The task is to find the pressure at which SiO2 (rutile) has a mean nearest-neighbour distance of 1.744 Å, within 0.001 Å. The calculations use non-SCC DFTB in DFTB+. Runs are possible only at 0, 2, 4 and 8 GPa.

The first run, at 0 GPa, gives 1.754 Å. So far the value is too high. It is known that pressure usually brings the atoms closer together. This points to 2 GPa as the next setting. The result is 1.753 Å.

The last step went the right way, but not far enough. The next run goes further, to 8 GPa. It gives 1.744 Å. This matches the target of 1.744 Å within the tolerance. The search stops here.